**How to screen crystals of 5 elements for a target effective electron mass**

Using PBEsol in VASP 6.6.1, we will calculate the effective electron mass of 12 crystals of 5 elements one by one until we find one at 0.13 mₑ, allowing a deviation of 0.03 mₑ.

Earlier calculations give the band gap of each candidate, listed in the table below.

```
candidate             band gap (eV)
K2Li2Ta3NbO12 (R3)            2.737
YAl2Ga2InN6 (P1)              1.887
Cs3RbLi2In2F12 (R3m)          5.403
NaLaHfTiO6 (F-43m)            2.392
AlGaIn3AsP4 (Cm)              0.841
BaLiTiNbO6 (F-43m)            1.668
Ag10P2S8ICl3 (Cm)             1.229
K2Li2HfTiN4 (I-42m)           2.063
CaMgAlAgS4 (I-4)              2.156
Mg3Cd5Hg2Se8S2 (Pm)           0.360
Zn5CdTeSeS4 (Cm)              0.940
AlGa4InAs3P3 (P1)             0.871
```

What do earlier results for crystals of 5 elements tell us? Mostly, a larger band gap goes together with a larger effective electron mass, and we will let this guide the choice. First on the list is AlGa4InAs3P3, which gives an effective electron mass of 0.08 mₑ. Because the result is too low, we choose Zn5CdTeSeS4, whose band gap of 0.940 eV is larger. Its result is 0.13 mₑ. That value is close enough to the target of 0.13 mₑ, and this crystal is the one the search was after. It took two runs.